Tuning the volume per atom of Ti2TaNbN4 (R3m) by biaxial strain in the (0001) plane

This section reports on a search for the biaxial strain in the (0001) plane at which Ti2TaNbN4 (R3m) attains a volume per atom of 9.97 Å³, with a tolerance of 0.01 Å³. All runs use PET-OMAD-S in UPET. The runs are restricted to -1.6, -0.8, 0, +0.8 and +1.6 %, and no other settings are available.

The initial run was made at 0 % and produced 9.90 Å³. It is established that stretching a crystal usually gives it more volume. Given that the value so far is too low, the next setting to examine is +1.6 %, and its result is 10.04 Å³. A straight line through the last two runs reaches the target at about +0.80 %. The nearest available setting is +0.8 %, which gave 9.97 Å³. The search is therefore complete, having required three runs in total.

The runs described above are listed below in the order in which they were carried out.

| strain (%) | volume per atom (Å³) |
|---|---|
| 0 | 9.90 |
| 1.6 | 10.04 |
| 0.8 | 9.97 |